This section searches for the biaxial strain in the (0001) plane that gives Sb2TeSeS (R3m) a band gap of 1.148 eV, within 0.009 eV, using PBE0@PBE in GPAW. The crystal structures were relaxed beforehand with PBE+D3(BJ), a different method from the one used for these values. Calculations are available only at the following settings: -0.75, 0, +0.75 and +1.5 %.

The search begins with a run at 0 %, which gives 1.105 eV. Since the result is too low and a single point says nothing about the direction, we add a run at +1.5 %, which gives 0.976 eV.

A straight line through the last two runs reaches the target at about -0.50 %. The nearest setting available is -0.75 %, which gives 1.153 eV. With that, the target is reached within the tolerance and the workflow stops.